Goal: a strain normal to the plane of 0.667 % for TiTaAl6 (C2/m), within 0.100 %, by choosing the biaxial strain in the (001) plane. Method: PBEsol, run in VASP. Only the settings -2, -1, +1 and +2 % are open to us.

We begin at +2 %. The result is −1.158 %.
So far the value is too low. We know that a crystal that is stretched in a plane usually gets thinner across it. The search therefore moves to +1 %. The result is −0.592 %.
The last two runs define a straight line. That line hits the target at roughly −1.2 %. The run at −1 %, the nearest setting, gives 0.610 %.
The result is close enough to 0.667 %. The search is complete after three runs.